Picking a crystal by band gap among crystals that contain sodium

We search 10 crystals that contain sodium for a band gap of 1.71 eV, within 0.10 eV, using PBE calculations in the unnamed code, one candidate after another.

The table below lists the mean nearest-neighbour distance of every candidate, taken from earlier calculations.

```
candidate       structure  mean nearest-neighbour distance (Å)
Na2SiO3            Cmc2_1                                1.862
Na3LiH8Cl4O4         C2/m                                1.491
NaCuCl2              P3m1                                2.428
NaLiI6O16             P-4                                1.893
KNaSn7               P3m1                                3.193
Cs2NaMoF6           Fm-3m                                2.337
K2Na2H4SeS3            Cm                                1.881
NaSrLaTi4PbO12      P-42m                                2.095
Na2O                Pn-3m                                2.185
Na2S             P6_3/mmc                                2.848
```

Among crystals that contain sodium, earlier results show that a larger mean nearest-neighbour distance mostly goes with a smaller band gap. We use this to choose the next candidate. We start with KNaSn7. Its band gap comes out as 0.00 eV. Too low. A smaller mean nearest-neighbour distance is needed, so NaCuCl2 (2.428 Å) is next, giving 0.99 eV. Taking a straight line through the last two points, the target falls at a mean nearest-neighbour distance of about 1.872 Å. Nearest among the rest is K2Na2H4SeS3 at 1.881 Å, giving 2.76 eV. A straight line through the last two results puts the target at a mean nearest-neighbour distance of about 2.205 Å. Among the candidates left, Na2O comes nearest (2.185 Å), and it gives 0.65 eV. The last two results, joined by a straight line, point to a mean nearest-neighbour distance of about 2.032 Å. Of those left, NaSrLaTi4PbO12 with 2.095 Å is nearest. It yields 1.73 eV. Here the search ends, since this is the crystal we wanted.